The aim is to find, among 10 crystals that contain silver, a crystal whose elastic constant C13 is 39 GPa within 3 GPa. Each candidate is calculated in turn with SevenNet-l3i5 in SevenNet.

For each candidate, the volume per atom has been calculated before. These values are summarised in the table that follows.

\begin{tabular}{lrr}
\hline
candidate & structure & volume per atom (Å³) \\
\hline
Mn2Ag3Pd3 & I4mm & 16.2 \\
Al4CuAg & P4/mmm & 17.9 \\
Fe2Ag3Pd3 & P4mm & 15.5 \\
InAg2BS4 & I-4 & 20.8 \\
AgReO4 & I4\_1/a & 15.1 \\
CoCuAgIr & P3m1 & 14.0 \\
Cs3K2AgSb2 & R-3m & 43.6 \\
TiAg3 & P6\_3/mmc & 17.7 \\
CaAg2P2 & I4/mmm & 19.1 \\
In3AgAs2Se2 & P-4m2 & 29.3 \\
\hline
\end{tabular}

For crystals that contain silver, earlier results link the volume per atom to the elastic constant C13. Those with a larger volume per atom mostly have a lower elastic constant C13. The search makes use of this trend.

Candidate 1 is CoCuAgIr. Its elastic constant C13 is 91 GPa. Since the value is too high, In3AgAs2Se2 is taken next for its larger volume per atom of 29.3 Å³. The result is 40 GPa. This crystal meets the target within the tolerance. The search is complete.